### Screening crystals of space group Pmm2 for a target mean nearest-neighbour distance

Which of 13 crystals of space group Pmm2 reaches a mean nearest-neighbour distance of 2.638 Å, within 0.020 Å? Candidates are calculated one after another with PBE in VASP 6.6.1.

Each candidate's mean atomic mass is known in advance:

```
candidate,mean atomic mass (u)
FeNi6Pt,75
AlIn3Sb2P2,85
AgPtMo2,124
MgCd2SnS4,62
Ga2InAu3Sb2,136
Zn3Ag3Sn2,95
NbGeSnC,74
Ta3NbP4,95
Cu5Ag7Sn3Sb,97
In2B2SbAs2P,69
RhRu5,101
TaSiSnC,85
InAg5Sn2,111
```

For crystals of space group Pmm2, earlier results link a higher mean atomic mass to a larger mean nearest-neighbour distance in most cases. This trend guides which candidate comes next.

Candidate one, InAg5Sn2, yields 2.992 Å. The result is above target. Next is FeNi6Pt, with a lower mean atomic mass of 75 u, giving 2.511 Å. The result is below target. Next is TaSiSnC, with a higher mean atomic mass of 85 u, giving 2.145 Å. TaSiSnC does not follow the rule of thumb. Its result moved away from the target, so mean atomic mass alone does not decide. To raise the value, RhRu5 (mean atomic mass 101 u, so higher) is tried: 2.651 Å. This is close enough to 2.638 Å. The crystal sought has been found after four runs.